Target: band gap of 3.921 eV for ZrHf2TiO8 (Pmm2), within 0.006 eV. Setting to vary: pressure. Calculations with HSE06 in VASP. Crystal structures: relaxed with PBE first. The values here were calculated on those. Settings are limited to 0, 5, 10 and 15 GPa. Other values cannot be run.

Run 1, at 0 GPa, gives 3.796 eV. Too low at the first run, which sat at the edge of the settings. So we can only go one way. The next run uses 10 GPa. Result: 3.898 eV. Right direction, not far enough. Next: 15 GPa. It gives 3.924 eV. Close enough to 3.921 eV. Search done after three runs. Between the runs, 3.921 eV is reached at about 14.42 GPa by interpolation.